## A crystal with a given Young's modulus among crystals that contain niobium

We search 12 crystals that contain niobium for a Young's modulus of 266 GPa, allowing 20 GPa. One candidate at a time is calculated with PBEsol in VASP 6.6.1.

Previous calculations supply the volume per atom for all candidates. They are collected in the following table.

| candidate | structure | volume per atom (Å³) |
|---|---|---|
| NbTlO4 | Cmmm | 13.2 |
| NbRu2Mo | P4/mmm | 14.9 |
| LiNbAg2S4 | P-42m | 26.2 |
| ZrNbC | R3m | 15.2 |
| Nb2As3P | Cm | 17.1 |
| HfNbB2 | R-3m | 12.8 |
| Ta2NbN3 | Amm2 | 10.7 |
| Ta2NbRu3 | P4/mmm | 15.6 |
| NbMo2 | CdI2 type | 16.0 |
| NbMoSi4 | P4/mmm | 13.8 |
| NbIrRu2 | P4/mmm | 14.4 |
| Ta2NbCN2 | P-6m2 | 10.8 |

For crystals that contain niobium, earlier results link volume per atom and Young's modulus: where the volume per atom is larger, the Young's modulus is mostly lower. This trend guides the choice. The first candidate is Ta2NbCN2, with a Young's modulus of 537 GPa. Too high, so we move to a larger volume per atom. For Nb2As3P, with 17.1 Å³, the result is 245 GPa. A straight line through the last two points reaches the target at a volume per atom near 16.6 Å³. Closest among the rest is NbMo2, with 16.0 Å³, giving 275 GPa. This crystal is the one sought, and the search ends.